## Identifying a crystal with the required substitution energy among point defects in crystals that contain nitrogen

This section describes a search among 10 point defects in crystals that contain nitrogen for one whose substitution energy equals 1.3 eV, within 0.2 eV. Each candidate is calculated individually with r2SCAN in VASP 6.6.1. The table below lists the previously calculated change in volume per atom for each of the candidates.

```
candidate   crystal structure                      defect  change in volume (%)
Al5GaN6                  P31m   O-doped, cell of 36 atoms                   1.0
MgSiN2                   R-3m  Li-doped, cell of 28 atoms                  -0.7
In3P2N                     Pm   O-doped, cell of 24 atoms                   1.0
Si3Ge3N8                   R3  Bi-doped, cell of 28 atoms                   4.9
Sc4AlN5                  I4/m  Ti-doped, cell of 30 atoms                  -1.5
TaNbVN3                    R3  Mo-doped, cell of 24 atoms                  -0.7
ScN                  P6_3/mmc  Sb-doped, cell of 32 atoms                   7.0
InN               zinc blende   C-doped, cell of 32 atoms                   0.5
Zr2HfTiN2                Amm2   S-doped, cell of 24 atoms                   3.6
Al2Ga3InN6               P3m1  Cd-doped, cell of 48 atoms                   1.3
```

Previous calculations on point defects in crystals that contain nitrogen show a tendency for the substitution energy to be higher when the change in volume per atom is larger. This tendency informs the choice of the next candidate.

Starting with O-doped In3P2N, the result obtained is -2.4 eV. Being below the target, this result points to a crystal with a larger change in volume per atom. Bi-doped Si3Ge3N8, whose change in volume per atom is 4.9 %, gives 4.9 eV. Fitting a straight line to the last two points gives a change in volume per atom of roughly 3.0 % for the target. Among the candidates left, S-doped Zr2HfTiN2, with 3.6 %, is closest. Its result is 1.2 eV. This crystal is therefore the one sought, and the search ends after three runs.